**Finding the biaxial strain in the (0001) plane at which BiFeO3 (R3c) reaches a target volume per atom**

I looked for the biaxial strain in the (0001) plane that brings the volume per atom of BiFeO3 (R3c) to 12.700 Å³, within 0.030 Å³, using PET-OMat-S in UPET 0.3.1 and trying one setting after another. Bear in mind that the calculations can be set up at -4.5, -3, -1.5 and 0 % and at no other settings.

I started at 0 % and got 12.928 Å³. The value so far was too high, and since stretching a crystal usually gives it more volume, the next setting had to lie on the side that corrects this. I chose -3 %, which gave 12.461 Å³.

A linear estimate from the last two runs gives roughly -1.5 %, and since -1.5 % is the nearest available setting, I ran that and obtained 12.686 Å³. Since this lies within the tolerance, the search was complete after three runs.